Which of 10 films with (010) faces that contain germanium comes to a work function of 3.8 eV, within 0.1 eV, was determined through successive PBE calculations in GPAW 26.7.0, one candidate per run.

The mean nearest-neighbour distance of each candidate is known from earlier calculations and is listed in the following table.

| candidate | crystal structure | film | mean nearest-neighbour distance (Å) |
|---|---|---|---|
| TiPtSiGe(010) | Pmc2_1 | 13.1 Å | 2.51 |
| WSiGe(010) | Cmmm | 12.1 Å | 2.60 |
| MoSiGe(010) | P2_1/m | 3.4 Å | 2.47 |
| NiPtGe2(010) | Pmc2_1 | 18.2 Å | 2.42 |
| W2SiGe3(010) | Amm2 | 4.7 Å | 2.61 |
| TiNbGe2(010) | Cmmm | 4.8 Å | 2.64 |
| YGe(010) | Cmcm | 21.5 Å | 2.85 |
| NiPtSiGe(010) | Pmc2_1 | 18.0 Å | 2.37 |
| MoGeO4(010) | Cmmm | 6.7 Å | 1.89 |
| ZrTiGe2(010) | Amm2 | 7.7 Å | 2.70 |

Earlier results for films with (010) faces that contain germanium show that those with a larger mean nearest-neighbour distance mostly have a smaller work function, and this trend guided the choice.

The search begins with MoGeO4(010), which gives 5.3 eV. This is too high, so a crystal with a larger mean nearest-neighbour distance is taken next: NiPtGe2(010), with a mean nearest-neighbour distance of 2.42 Å. It gives 4.7 eV. Too high a value calls for a larger mean nearest-neighbour distance, so ZrTiGe2(010), with 2.70 Å, follows and gives 3.7 eV. Its result meets the target of 3.8 eV within the tolerance, which identifies it as the crystal sought.